This section searches 11 crystals that contain calcium for one with a Young's modulus of 59.3 GPa. A deviation of 4.0 GPa is allowed. Each candidate is calculated separately with PET-MAD-S 1.6 in UPET.

The table below lists the volume per atom of each candidate. These values come from earlier calculations.

```
candidate,volume per atom (Å³)
BaCa2Sb2 (P-3m1),39.045
CaPdBr6 (R-3),28.770
Sr3CaHg2Sn2 (P-4m2),30.961
Ca4ZnBi (P4mm),32.100
Ca3Hf3Si2C2 (P-4m2),19.257
Ca2ZrHfTe6 (P2_1/c),31.143
Ca3NF3 (Pm-3m),15.708
CaF2 (fluorite),13.501
CaZnCu4 (Cmmm),15.119
CaCuAuSn2 (P2/c),22.843
CaMgS2 (Imma),20.425
```

The choice of candidate follows earlier results. For crystals that contain calcium, the Young's modulus mostly falls as the volume per atom rises. First, CaMgS2 is calculated. The result is 111.0 GPa. This is too high. The next choice is Sr3CaHg2Sn2, which has a larger volume per atom of 30.961 Å³. Its result is 73.6 GPa. A straight line through the last two results puts the target at a volume per atom of about 34.989 Å³. Of the remaining candidates, Ca4ZnBi comes nearest, with 32.100 Å³. It gives 44.1 GPa. The result falls short of the target. The next crystal needs a smaller volume per atom. Ca2ZrHfTe6 fits this with 31.143 Å³. Its result is 57.6 GPa. The target of 59.3 GPa is met within the tolerance. The search over crystals took four runs.